In this part we want to find which of 11 crystals that contain carbon has a minimum direct gap of 3.2 eV, within 0.2 eV. The minimum direct gap is calculated for one candidate at a time with PBE in GPAW. The table below lists the mean atomic mass of each candidate, which we already know.

```json
[
  {"candidate": "NaLiC2", "structure": "Imm2", "mean atomic mass (u)": 13.49},
  {"candidate": "Si3CO8", "structure": "C2", "mean atomic mass (u)": 18.69},
  {"candidate": "Si9SnC2", "structure": "P3", "mean atomic mass (u)": 32.96},
  {"candidate": "InCuC2O6", "structure": "R-3", "mean atomic mass (u)": 29.84},
  {"candidate": "Si2GeC3", "structure": "I-4m2", "mean atomic mass (u)": 27.47},
  {"candidate": "Li2CO3", "structure": "C2/c", "mean atomic mass (u)": 12.31},
  {"candidate": "CaPbB4C4", "structure": "I422", "mean atomic mass (u)": 33.86},
  {"candidate": "HfSiC2", "structure": "Pm", "mean atomic mass (u)": 57.65},
  {"candidate": "SiC", "structure": "R3m", "mean atomic mass (u)": 20.05},
  {"candidate": "NiCO3", "structure": "R-3c", "mean atomic mass (u)": 23.74},
  {"candidate": "TiC2O6", "structure": "C222", "mean atomic mass (u)": 18.65}
]
```

Our choice was guided by earlier results for crystals that contain carbon, where those with a higher mean atomic mass mostly have a smaller minimum direct gap.

We started with InCuC2O6, which gives 0.3 eV.

This is lower than we want, so we went to Li2CO3, whose mean atomic mass of 12.31 u is lower. We get 5.2 eV.

The linear estimate from the last two results is a mean atomic mass of about 19.47 u. We chose SiC, the nearest of those left at 20.05 u, and got 3.2 eV.

Since this is within the tolerance of the target, we can stop here.